# Screening crystals of space group P6/mmm that contain boron by elastic constant C12

Using UPET 0.3.1 with PET-MAD-S 1.6, candidates from 9 crystals of space group P6/mmm that contain boron are calculated one by one until the elastic constant C12 matches 88.84 GPa within 4.00 GPa. For each candidate, the formation energy was obtained in earlier calculations. The values are collected here.

```
candidate  formation energy (eV/atom)
NbB2                          -0.7775
Zr3NbB8                       -1.0085
MoB2                          -0.2835
VB2                           -0.8017
MgTiB4                        -0.6481
ThLaRu6B4                     -0.5267
LaAg3B2                        0.4011
HfB2                          -1.0823
YB2                           -0.6552
```

For crystals of space group P6/mmm that contain boron, the formation energy and the elastic constant C12 mostly rise together in earlier results, with a higher formation energy going with a higher elastic constant C12. The choice below follows this.

The search begins with Zr3NbB8, whose elastic constant C12 is 14.53 GPa.

Since the result is too low, we pick a crystal with a higher formation energy, namely MoB2 (-0.2835 eV/atom), and get 88.84 GPa.

Here the search ends, since this is the crystal we wanted.